This search goes through 12 crystals of space group R3m that contain phosphorus to find a band gap of 1.8 eV, within 0.1 eV. One candidate is calculated at a time, using r2SCAN in VASP. The structures come from an earlier relaxation with PBEsol. The candidates and their known mean atomic masses are as follows.

\begin{tabular}{lr}
\hline
candidate & mean atomic mass (u) \\
\hline
Al5As4P & 46.56 \\
Al6GaP7 & 32.03 \\
In5As4P & 90.48 \\
InAgPI & 95.14 \\
AlGaSbP & 62.36 \\
ZnRuP2 & 57.10 \\
Ga2In2Sb3P & 95.67 \\
Al3In2P5 & 46.55 \\
Al4AsP3 & 34.47 \\
Ga4SbAs2P3 & 64.34 \\
Al2In3P5 & 55.33 \\
MgRuP2 & 46.83 \\
\hline
\end{tabular}

For crystals of space group R3m that contain phosphorus, earlier results show that the band gap is mostly smaller where the mean atomic mass is higher. This helps in choosing which candidate to try. For a start, AlGaSbP is taken. Its band gap is 0.6 eV. The value lies below the target, so the next candidate needs a lower mean atomic mass. Al6GaP7, with 32.03 u, gives 1.8 eV. This crystal is the one that was looked for, and the search ends after two runs.